### Adjusting the strain along [0001] under uniaxial stress until La2ScFeO6 (R-3) has the wanted mean nearest-neighbour distance

I search for the strain along [0001] under uniaxial stress that gives La2ScFeO6 (R-3) a mean nearest-neighbour distance of 2.080 Å, within 0.001 Å. The runs use PET-OMat-S in UPET. I can run the calculations at -3, -1.5, 0, +1.5 and +3 % and at no other settings.

Starting at 0 %, I get a value of 2.090 Å.

The value so far is too high. Since stretching a crystal usually moves its atoms apart, I move to −3 %, which gives 2.079 Å.

That is within the tolerance, and the search stops here.

Interpolating between the results, I estimate exactly 2.080 Å at about −2.73 %.